Finding the biaxial strain in its plane at which ScSbTeSe2 (single layer) reaches a target film height

We determine at what biaxial strain in its plane the film height of ScSbTeSe2 (single layer) comes to 6.531 Å within a tolerance of 0.007 Å. The calculations are carried out with LDA in GPAW. Only the settings 0, +0.5, +1 and +2 % are admissible in the runs, which means that the search proceeds over these values alone.

At 0 %, the starting point of the search, the result is 6.663 Å. With the first run placed at the outermost setting and its result above the target, every remaining candidate lies on one side. The next step is +0.5 %, and it gives 6.629 Å. From a straight line through the last two points, the target should lie at about +1.94 %. The closest setting that can be used is +2 %, which yields 6.527 Å. The target of 6.531 Å is thus met within the tolerance, which concludes the search.